At what biaxial strain in the (0001) plane does the mean nearest-neighbour distance of Si7GeC8 (R3m) reach 1.9041 Å, within 0.0006 Å? To be settled by PET-OMat-S calculations in UPET. Only -0.8, 0, +0.8 and +1.6 % can be run, and nothing else is available.

First run at 0 %: 1.8993 Å. +0.8 % next, because the value is too low and stretching a crystal usually moves its atoms apart. Result: 1.9020 Å.

From a linear estimate the target lies at about +1.42 %. The run at +1.6 %, as near as is available, gives 1.9045 Å. Inside the tolerance, so search finished. Total: three runs.